At which biaxial strain in the (0001) plane does the mean nearest-neighbour distance of Si6SnC (R3m) come to 2.1698 Å, within 0.0008 Å? We answer this with calculations using PET-OMat-S in UPET 0.3.1. Runs are possible only at 0, +0.5, +1 and +1.5 %, and the search therefore stays within this set.

The first run, at +1.5 %, gives 2.1802 Å. The current value is too high. Since stretching a crystal usually moves its atoms apart, the search moves to +1 %, which gives 2.1755 Å. A straight line through the two latest runs points to about +0.39 %. The closest available setting, +0.5 %, returns 2.1698 Å. The value falls within the tolerance. We stop the search.